Matching a target minimum direct gap within a set of crystals of space group Cmcm

Out of 10 crystals of space group Cmcm, which one has a minimum direct gap of 5.3 eV, to within 0.2 eV? I calculated the candidates one by one with PBE in Quantum ESPRESSO. The atomic positions and cell shapes were taken from a prior PBEsol relaxation.

Here is the mean atomic mass of every candidate, which is already available.

| candidate | mean atomic mass (u) |
|---|---|
| NaH2ClO | 15.3 |
| ZnSn2O5 | 47.8 |
| MgZnHF3 | 24.6 |
| Sn2IF3 | 70.2 |
| Sb3N5 | 54.4 |
| AgNbO3 | 49.8 |
| MgHgHF3 | 47.1 |
| Y3TaO7 | 50.9 |
| CuAgO | 62.5 |
| SrZrO3 | 45.4 |

To choose the next candidate, it helps that for crystals of space group Cmcm a higher mean atomic mass has mostly gone with a smaller minimum direct gap in earlier results.

The first candidate is Y3TaO7, with a minimum direct gap of 3.6 eV. This is too low. Going to a lower mean atomic mass leads to MgZnHF3, at 24.6 u, which gives 5.4 eV. With this result the crystal counts as a match for 5.3 eV, and no further candidates need to be checked.